## How the biaxial strain in the (100) plane is chosen to give LaAgSb2 (P4/nmm) a wanted in-plane stress

For LaAgSb2 (P4/nmm), an in-plane stress of 1.423 GPa is wanted, with a tolerance of 0.300 GPa. The biaxial strain in the (100) plane is changed from run to run, and the in-plane stress is calculated each time with r2SCAN in VASP 6.6.1. Runs are restricted to a fixed set of settings, namely -2.4, -1.2, +1.2 and +2.4 %.

To begin with, a calculation is made at -2.4 %. It gives -2.966 GPa.

So far the result is too low. It is known that more stretching needs more tensile stress. Accordingly, +1.2 % is tried next, and 1.297 GPa is obtained.

This is within the tolerance, so the search is complete.